At what pressure does HfB2 (P6/mmm) reach a basal-plane product of resistivity and mean free path of 20.05 ×10⁻¹⁶ Ω m², to within 0.04 ×10⁻¹⁶ Ω m²? Calculations with PBEsol in Quantum ESPRESSO 7.5 can settle this. Only the following settings are available for the runs: 0, 4, 8, 12 and 16 GPa.

I started at 0 GPa, which gives 20.87 ×10⁻¹⁶ Ω m².
Too high on the first try, and that try was already at one end of the range. So the remaining candidates all lie on one side, and the next run uses 8 GPa, giving 20.41 ×10⁻¹⁶ Ω m².
A linear estimate from the last two runs says about 14.3 GPa. So the next run is at 16 GPa, the nearest available, giving 20.06 ×10⁻¹⁶ Ω m².
That meets the target within the tolerance, and the search ends here.